Here we're looking for the strain along [001] under uniaxial stress that gives Zr2NbAlO8 (I-4) a density of 5.673 g/cm³, within 0.007 g/cm³. The calculations are done with r2SCAN in VASP 6.6.1. Keep in mind that the choices are -3, -2, -1 and 0 %. We can't do a run at any other setting.

The first run, at −3 %, gives 5.688 g/cm³. So far the result is too high. The physics helps here: stretching a crystal usually lowers its density. Following that, we pick −2 %, which comes out at 5.653 g/cm³. At this point there's nothing left to try: −3 % and −2 % are neighbours, 5.673 g/cm³ lies between their results, and both are outside the tolerance. The nearer one is −3 %, giving 5.688 g/cm³. A linear estimate places the target at about −2.6 %.